For Al2GaAsP2 (P3m1), the biaxial strain in the (0001) plane is varied until the mean nearest-neighbour distance comes to 2.3971 Å within 0.0008 Å. Method: GFN1-xTB, program: tblite. Calculations can be carried out at 0, +1, +2 and +3 % and at no other settings.

At +3 %, 2.4134 Å is obtained. Result so far: too high. It is known that stretching a crystal usually moves its atoms apart. Accordingly, +2 % was run next and gave 2.4083 Å.

The last two runs, joined by a straight line, put the target near -0.2 %. At 0 %, the nearest available setting, 2.3972 Å is obtained. This meets the target of 2.3971 Å within the tolerance. No further runs were made.